The question is at which strain along [100] under uniaxial stress the volume per atom of Hf2TiTaSi4 (Pmmm) reaches 16.119 Å³, within 0.010 Å³. Calculations with r2SCAN in VASP 6.6.1 answer it. Only the settings -1.5, -0.75, 0, +0.75 and +1.5 % are available for runs.

Starting at 0 % gives a value of 16.207 Å³. The value so far is too high. It is known that stretching a crystal usually gives it more volume. The next setting is chosen on the side this points to. That setting is -0.75 %. It gives 16.158 Å³. A linear estimate from the last two runs puts the target near -1.35 %. The run is made at -1.5 %, the closest setting. The result is 16.112 Å³. This value counts as a match for the target of 16.119 Å³. The search ends here.

The runs are summarized below. The rows follow the sequence of calculations.

```
strain (%)  volume per atom (Å³)
0                         16.207
-0.75                     16.158
-1.5                      16.112
```